Finding the biaxial strain in the (001) plane that gives GaInAsP (P-4m2) a target density

Question: at which biaxial strain in the (001) plane does the density of GaInAsP (P-4m2) reach 5.169 g/cm³, within 0.006 g/cm³? We answer it with calculations using LDA in CP2K. The available settings are -0.75, 0, +0.75 and +1.5 %. There are no runs at any other setting.

The first calculation, at 0 %, yields 5.134 g/cm³. We know that stretching a crystal usually lowers its density. With the current value too low, that points to -0.75 %, and the run there gives 5.173 g/cm³. Inside the tolerance. The search finishes after two runs.